Take Zr3Pd5 (P4/mmm). We change its strain along [110] under uniaxial stress until the volume per atom is 18.035 Å³, within 0.010 Å³. The calculations are PET-OMat-S, done in UPET 0.3.1. The catch is that runs exist for 0, +0.75, +1.5 and +2.25 % and for nothing in between.

The search begins at +0.75 %, which gives 17.902 Å³. The value came out too low. What we know is that stretching a crystal usually gives it more volume. So +1.5 % is the sensible next step. It gives 17.971 Å³.

The last two runs define a straight line. That line reaches the target around +2.20 %. So we go to +2.25 %, which gives 18.042 Å³. That is close enough to the target. The search took three runs.